## Finding the biaxial strain in the (0001) plane that gives GaInP2 (P3m1) a target mean nearest-neighbour distance

I want the biaxial strain in the (0001) plane at which the mean nearest-neighbour distance of GaInP2 (P3m1) reaches 2.4167 Å, within 0.0020 Å. I calculate it with PBEsol in VASP 6.6.1. Only -2.4, -1.2, 0, +1.2 and +2.4 % can be computed, so I stay with those.

I begin with 0 % and get 2.4054 Å.

Current result: too low. Because stretching a crystal usually moves its atoms apart, the next setting is +2.4 %. It gives 2.4276 Å.

The last two points, joined by a straight line, put the target near +1.2 %. Closest available: +1.2 %. It gives 2.4165 Å.

This is within tolerance: 2.4165 Å at +1.2 %, after three runs.